# CaO (rock salt): minimum direct gap against pressure

Goal: the pressure where CaO (rock salt)'s minimum direct gap comes to 6.194 eV, within 0.009 eV. Calculations are done with G0W0@PBE in VASP. The geometries used here were relaxed with another method, PBEsol. Runs are possible only at 0, 5, 10, 15 and 20 GPa.

The first run is at 15 GPa. It gives 6.261 eV.

The value is above the target. The direction is not yet known. A second run at 5 GPa gives 6.354 eV.

A straight line through the last two runs reaches the target at about 22.2 GPa. The nearest available setting is 20 GPa. It gives 6.200 eV.

The value lies within the tolerance, so we stop.